The question is which of 12 films that contain oxygen reaches an electron affinity of 4.5 eV, to within 0.1 eV. Each candidate is calculated separately with PBEsol, using Quantum ESPRESSO 7.5. All structures had first been relaxed with PBE. The properties were then calculated with another method.

Each candidate's band gap is known from earlier calculations. The values are:

```
candidate,crystal structure,film,band gap (eV)
ZrGeSO3(001),–,"11 Å, S at the surface",1.05
In2O3(0001),R-3c,4.9 Å,1.12
LiNO2(010),Imm2,12.9 Å,1.86
NaNbO3(10-11),–,"9 Å, O at the surface",3.79
Al3InO6(100),–,"12 Å, In at the surface",3.01
Nb2O5(100),C2/m,6.5 Å,2.08
Y2O3(11-20),P-3m1,3.7 Å,2.84
ZrHfSeO3(010),–,"10 Å, Se at the surface",1.89
MgGeO3(100),C2/m,11.6 Å,1.71
HfSiO4(001),I4_1/a,10.5 Å,4.60
SiSnSeO3(100),–,"9 Å, Se at the surface",0.46
Hf2Ge3O10(001),–,"7 Å, Hf at the surface",1.44
```

Earlier results for films that contain oxygen show that those with a larger band gap mostly have a smaller electron affinity. This rule guides the choice of the next candidate.

The first candidate is NaNbO3(10-11). Its electron affinity comes out as 2.7 eV. To raise the result, we choose a smaller band gap. The candidate ZrHfSeO3(010) (1.89 eV) gives 4.6 eV. This crystal meets the target of 4.5 eV within the tolerance. The search ends here, after two runs.